Problem: find a crystal among 11 crystals that contain gallium with a band gap of 1.238 eV, within 0.070 eV. Method: calculate the band gap with PBE in VASP, candidate by candidate. The structures used here come from an earlier relaxation with PBEsol. The mean atomic mass of every candidate is already known and is listed below.

| candidate | mean atomic mass (u) |
|---|---|
| Al2GaIn3As4P2 (P1) | 69.1 |
| GaN (zinc blende) | 41.9 |
| GaSn2Pb2 (P2/c) | 144.3 |
| GaMo3 (Pm-3n) | 89.4 |
| Al2Ga2As3P (Cm) | 56.1 |
| Sc2Zn2GaInO8 (Cm) | 38.1 |
| Hf4ZnGa6Ag (C2/m) | 108.8 |
| Ga2CdS4 (spinel) | 54.3 |
| GaInAs2 (P-4m2) | 83.6 |
| AlGaIn4As4P2 (P1) | 76.5 |
| GaInTe2 (I222) | 109.9 |

The choice is guided by earlier results for crystals that contain gallium, in which a higher mean atomic mass mostly comes with a smaller band gap. Our first choice is AlGaIn4As4P2, and its band gap is 0.432 eV. Too low. A lower mean atomic mass should help, so the next candidate is Sc2Zn2GaInO8, with a mean atomic mass of 38.1 u. It gives 1.834 eV. From a straight line through the two latest results, we expect the target near a mean atomic mass of 54.4 u. The nearest remaining candidate is Ga2CdS4, with 54.3 u, which gives 1.481 eV. A straight line through the last two results puts the target at a mean atomic mass of about 65.5 u. Among the remaining candidates, Al2GaIn3As4P2 comes nearest, with 69.1 u, and gives 0.733 eV. The linear estimate from the last two results is a mean atomic mass of about 59.1 u. Of the crystals left, Al2Ga2As3P, at 56.1 u, is nearest, and it gives 1.072 eV. The search therefore ends without a match. Taken together, the results so far and the rule that guided the search place the mean atomic mass of the wanted crystal between 54.3 u and 56.1 u, yet none of the untried candidates falls in that range. The nearest value came from Al2Ga2As3P, at 1.072 eV. This conclusion rests on five runs.